## Identification of a crystal with a prescribed product of resistivity and mean free path among crystals that contain molybdenum

Calculations with PBEsol in the unnamed plane-wave code are performed on one candidate at a time to find which of 12 crystals that contain molybdenum has a product of resistivity and mean free path of 7.104 ×10⁻¹⁶ Ω m², within 0.200 ×10⁻¹⁶ Ω m². As a starting point, the Fermi velocity of each candidate, as determined in earlier calculations, is shown below.

```
candidate   structure  mean Fermi velocity (×10⁵ m/s)
CuMo3      Cu3Au type                            6.25
VMoSiC           P3m1                            2.52
NbAlMo2        P4/mmm                            3.61
Pt2WMo         P4/mmm                            4.16
GaMo2C            R3m                            4.60
Mo2AsN          P-6m2                            4.54
TiAlWMo          P4mm                            2.91
WMoN2           P-6m2                            6.37
Ti2NiMo        P4/mmm                            2.94
TiTaMo2          Cmm2                            3.79
TiMo3            Cmmm                            4.55
TaMoN             R3m                            4.07
```

Among crystals that contain molybdenum, a higher Fermi velocity has been found in earlier results to go mostly with a smaller product of resistivity and mean free path, and the selection was guided accordingly. The first candidate is WMoN2, for which a product of resistivity and mean free path of 5.472 ×10⁻¹⁶ Ω m² is obtained. The value is too low, and GaMo2C, having a lower Fermi velocity of 4.60 ×10⁵ m/s, is therefore examined. It gives 10.739 ×10⁻¹⁶ Ω m². The last two results, joined by a straight line, indicate a Fermi velocity of approximately 5.82 ×10⁵ m/s. The candidate closest to this, CuMo3 (6.25 ×10⁵ m/s), gives 7.235 ×10⁻¹⁶ Ω m². The target of 7.104 ×10⁻¹⁶ Ω m² is reached within the tolerance, and the search was completed after three runs with this crystal.